**Finding the pressure at which BaO (NiAs type) reaches a chosen lattice parameter a**

We want to find the pressure at which BaO (NiAs type) has a lattice parameter a of 3.589 Å, within 0.008 Å. The runs are done with PBEsol, using GPAW. The calculations are limited to a fixed set of settings, namely 0, 4, 8, 12 and 16 GPa, and no values in between are available.

A first run at 12 GPa yields 3.610 Å. The value so far is too high. Since pressure usually shortens the lattice parameters, the next setting should lie on the side this indicates, and so we take 16 GPa, which gives 3.571 Å. Here the search ends without a match. The settings 12 GPa and 16 GPa are neighbours, and the target of 3.589 Å falls between their results, but neither result lies within the tolerance. The closer of the two is 16 GPa, at 3.571 Å. A straight line between the two results would reach the target at about 14.2 GPa.